Mean nearest-neighbour distance of Nb2WC3 (P-3m1) as a function of biaxial strain in the (0001) plane

The task is to locate the biaxial strain in the (0001) plane for which the mean nearest-neighbour distance of Nb2WC3 (P-3m1) equals 2.200 Å, with a tolerance of 0.001 Å. All runs use PET-OMAD-S in UPET. Because the runs were restricted to -2, -1, 0, +1 and +2 %, intermediate settings are not considered here.

For the first run, at +2 %, the value obtained is 2.213 Å.
Given that stretching a crystal usually moves its atoms apart, and that the present value is too high, the setting +1 % follows. Its result is 2.206 Å.
The last two runs, joined by a straight line, point to roughly +0.1 %. Since 0 % is the nearest setting available, it is calculated next and gives 2.200 Å.
With this value inside the tolerance, no further runs are needed.